Calculations with LDA in Quantum ESPRESSO are carried out at several values of the biaxial strain in the (110) plane until the minimum direct gap of Ba2ScGaO4F2 (I4/mmm) lies within 0.007 eV of 3.413 eV. Only the settings -1, -0.5, 0, +0.5 and +1 % may be used for the runs.

The first calculation, at −0.5 %, yields 3.526 eV.

The result lies above the target. To learn which way to go, a second calculation is made at +0.5 %, giving 3.460 eV.

The straight line through the two most recent results meets the target at about +1.21 %. The nearest possible setting is +1 %, and it gives 3.414 eV.

This falls within the tolerance of the target, so the search ends.